At what share of Te replaced by S does the volume per atom of CdHgTeSe (Pmm2) come to 28.49 Å³ within 0.30 Å³? I determined this with PBE calculations in CP2K 2026.2. The available runs cover 0, 25, 50, 75 and 100 % and nothing in between.

My first calculation is at 0 %. It gives 33.64 Å³. My first run used a setting at one end of the available range, and the value came out too high. That left only the settings on one side. I ran 25 % next, and it gave 32.35 Å³.

A straight line through the last two runs reaches the target at about 100 %. The nearest setting available is 100 %, which gives 28.59 Å³. This result meets the target within the tolerance, and three runs were enough.